This part of the data set looks for a crystal among 14 crystals that contain zirconium whose formation energy is -3.2986 eV/atom, to within 0.1000 eV/atom. Candidates are calculated one after the other with PBEsol in VASP. Values of the volume per atom for all candidates, taken from earlier calculations, appear in the following table.

\begin{tabular}{lrr}
\hline
candidate & structure & volume per atom (Å³) \\
\hline
ZrHfTi2N4 & Pmmm & 10.579 \\
ZrNb3Al2C2 & P3m1 & 14.896 \\
ZrNb3N4 & Pm-3m & 10.800 \\
ZrSi2N4 & P2\_1/m & 12.377 \\
ZrVCN & R3m & 10.402 \\
ZrHfSiSnS8 & Pmmm & 21.256 \\
Zr2Ag & I4/mmm & 20.578 \\
ZrNbSn2O6 & Pmm2 & 13.868 \\
Sc5ZrGaTe2 & Amm2 & 21.687 \\
Zr2CN & Pm & 12.281 \\
Zr3TiO8 & R-3m & 10.419 \\
ZrGe2SnO8 & Cmmm & 10.974 \\
Zr3Ge3N8 & R3 & 12.483 \\
Zr3NbO8 & R-3m & 10.655 \\
\hline
\end{tabular}

Since earlier results for crystals that contain zirconium show that those with a larger volume per atom mostly also have a higher formation energy, the volume per atom served as a guide in choosing the next candidate.

The first candidate is ZrHfSiSnS8, which gives -0.8711 eV/atom.

The result is too high. A crystal with a smaller volume per atom is chosen next, namely Zr3NbO8, with 10.655 Å³, and the calculation gives -3.2444 eV/atom.

That result matches the target of -3.2986 eV/atom, so this crystal is the one that was sought.